**Target lattice parameter a of GaSb (zinc blende): scan over share of Sb replaced by P**

The task was to find the share of Sb replaced by P at which the lattice parameter a of GaSb (zinc blende) reached 5.439 Å, within 0.030 Å. This was answered with calculations using PET-OMAD-S in UPET. Calculations were possible only at 0, 25, 50, 75 and 100 %, so the search was restricted to these settings.

The first run, at 0 %, gave 6.110 Å. The first result, obtained at the end of the available range, was too high. Only one direction was left to search, and 50 % was tried next. It gave 5.770 Å.

From the last two runs, a linear estimate placed the target near 99 %. We used the closest available setting, 100 %, and obtained 5.438 Å. This was close enough to the target, and we stopped the search at that point.